Searching over biaxial strain in its plane for a target ionisation energy in HfSn2S6 (single layer)

The task is to find the biaxial strain in its plane at which HfSn2S6 (single layer) has an ionisation energy of 7.31 eV. A result within 0.01 eV counts. We use HSE06@PBE in GPAW. The structures used here were not relaxed with the same method. They had been relaxed with r2SCAN first. Keep in mind that we cannot pick any setting we like. Runs exist for 0, +1.2, +2.4 and +4.8 % and nothing else.

We begin with a run at 0 %. It returns 7.23 eV. We started at the extreme setting. The value was too low. So we can only move in one direction, and +1.2 % comes next. It gives 7.31 eV. This is within the tolerance, and the search ends. In total we made two runs.